The pressure at which the volume per atom of BN (zinc blende) comes to 5.78 Å³, within 0.01 Å³, is sought. Calculations were performed with PBEsol in Quantum ESPRESSO. No settings other than 0, 2, 4, 6 and 8 GPa were considered in the calculations.

At 0 GPa, the first run yields 5.87 Å³. The next run used 2 GPa, which gave 5.84 Å³. This setting was chosen on the side indicated by physics, since pressure lowers the volume per atom and the preceding value was too high. The last two runs, joined by a straight line, place the target at about 6.0 GPa. At 6 GPa, the nearest setting available, 5.78 Å³ is obtained. The deviation from the target is within the tolerance. The search was therefore closed.